**Screening of crystals of the Cu3Au type that contain platinum for a given Young's modulus**

Calculations with PET-OMAD-S in UPET 0.3.1 were used to find which of 8 crystals of the Cu3Au type that contain platinum has a Young's modulus of 161 GPa, within 10 GPa. We calculated one candidate at a time. The table below lists the mean nearest-neighbour distance of each candidate, taken from earlier calculations.

```
candidate  mean nearest-neighbour distance (Å)
Pd3Pt                                   2.7440
AuPt3                                   2.7964
PtIr3                                   2.7214
Pt3Ru                                   2.7408
AgPt3                                   2.7836
PtRu3                                   2.6861
CuPt3                                   2.7151
Pt3Pb                                   2.8774
```

For crystals of the Cu3Au type that contain platinum, earlier results indicate that the Young's modulus is mostly lower where the mean nearest-neighbour distance is larger. The choice of candidates follows this trend. Pt3Ru was calculated first and gave a Young's modulus of 303 GPa. To lower the result, the next candidate needed a larger mean nearest-neighbour distance. AuPt3, with 2.7964 Å, gave 114 GPa. From the last two results, a linear estimate puts the target at a mean nearest-neighbour distance of roughly 2.7826 Å. Among those left, AgPt3 is nearest with 2.7836 Å. It yielded 177 GPa. The search ended without a match. Given the results so far and the rule that guided the search, the wanted crystal should have a mean nearest-neighbour distance between 2.7836 Å and 2.7964 Å. None of the untried candidates falls within this interval. The closest result was that of AgPt3, at 177 GPa.